Here we search for a formation energy of -0.8969 eV/atom, within 0.0200 eV/atom, among 11 crystals that contain tungsten. Candidates are calculated one at a time with PET-OMAD-S+D3(BJ) in UPET. Each candidate comes with a known mean atomic mass, shown in this table.

| candidate | mean atomic mass (u) |
|---|---|
| WMo3S8 (Imm2) | 61 |
| Cu2WS4 (I-42m) | 63 |
| WMoTeSe2S (Pm) | 100 |
| WMoS4 (P-6m2) | 68 |
| WMoSe4 (Pmmn) | 99 |
| WMoSe4 (P-6m2) | 99 |
| W2Se3S (P-6m2) | 106 |
| W2SeS3 (Pmc2_1) | 90 |
| WSeS (P3m1) | 98 |
| W4Te3Se5 (P3m1) | 126 |
| W2SeS3 (Pmm2) | 90 |

Earlier results tell us something useful here: among crystals that contain tungsten, the formation energy is mostly higher when the mean atomic mass is higher. The choice of candidates follows this trend.

Starting with WMoSe4 (P-6m2), we get a formation energy of -0.6359 eV/atom. Since we are above the target, we move to a lower mean atomic mass and try WMoS4, with a mean atomic mass of 68 u. This gives -1.0578 eV/atom. The value is too low, so we choose W2SeS3 (Pmm2), which has a higher mean atomic mass of 90 u. The calculation gives -0.9106 eV/atom. This is within the tolerance, so this crystal is the one we were looking for.